The question for Ru (hcp) is at which biaxial strain in the (0001) plane its density reaches 12.541 g/cm³, within 0.020 g/cm³. We are answering it with PBEsol calculations in GPAW. Only -1, -0.5, 0, +0.5 and +1 % are open to us as settings for the runs.

At 0 %, the starting point, the result is 12.624 g/cm³. So far the result is too high. Since stretching a crystal usually lowers its density, we moved to +1 % next, and that gave 12.446 g/cm³. A straight line through the last two runs reaches the target at about +0.47 %. The nearest setting we can use is +0.5 %, which gives 12.534 g/cm³. This is close enough to the target of 12.541 g/cm³, and we stop after three runs.